We searched for the biaxial strain in the (0001) plane that gave HgCdTe2 (P3m1) a density of 6.76 g/cm³, within 0.01 g/cm³. The calculations used PBEsol in VASP 6.6.1. The answer had to come from runs at 0, +0.5, +1 and +1.5 %. Those were the only settings allowed.

A first run at 0 % came out at 6.85 g/cm³. The current value was too high. The next step followed from the fact that stretching a crystal usually lowers its density. We chose +1 %. It gave 6.76 g/cm³. This was within the tolerance. The search stopped.